## Finding a wanted band gap among crystals of space group I-4m2 that contain selenium

Which of 16 crystals of space group I-4m2 that contain selenium has a band gap of 2.4 eV, to within 0.1 eV? We calculate the band gap one candidate at a time with PBE in the unnamed plane-wave code. The table below lists the volume per atom of each candidate, taken from earlier calculations.

```
candidate   volume per atom (Å³)
Zn2Be3Se5                  19.71
ZnBe2Se3                   19.30
Zn5Se2S3                   21.47
Be3Se2S                    16.36
Cd3Te2Se                   33.95
Zn5Se3S2                   22.13
Be3TeSe2                   19.08
Zn2CdSe3                   25.48
Cd3TeSe2                   31.81
Cd2Hg3Se5                  30.29
Cd5Se2S3                   27.45
Zn2Cd3Se5                  27.13
Cd3SeS2                    27.21
ZnCd2Se3                   27.55
MgZn2TeSe2                 26.65
Be3Te2Se                   20.88
```

Earlier work on crystals of space group I-4m2 that contain selenium shows that their band gaps mostly fall as their volumes per atom grow, so the volume per atom of a candidate is a fair guide to its band gap.

Our first choice is MgZn2TeSe2, with a result of 1.2 eV.

The result is below the target. Next is Zn2Be3Se5, with a smaller volume per atom of 19.71 Å³, which gives 2.4 eV.

The search ends here, since this crystal is the one sought.